**Finding the strain along [110] under uniaxial stress that gives Mg2ZnCdO4 (P4/mmm) the wanted uniaxial stress**

At which strain along [110] under uniaxial stress does the uniaxial stress of Mg2ZnCdO4 (P4/mmm) reach 2.127 GPa, within 0.400 GPa? We answer this with calculations using PBE in VASP 6.6.1. For this question, the runs are limited to -2, -1, +1 and +2 %. Other settings cannot be computed here.

Our first run is at -2 %. It gives -4.256 GPa. So far the value is too low. Here some physics helps: more stretching needs more tensile stress. Following that, we try +1 % and get 1.937 GPa. We have hit the target of 2.127 GPa closely enough, so no more runs are needed. In total the search took two runs.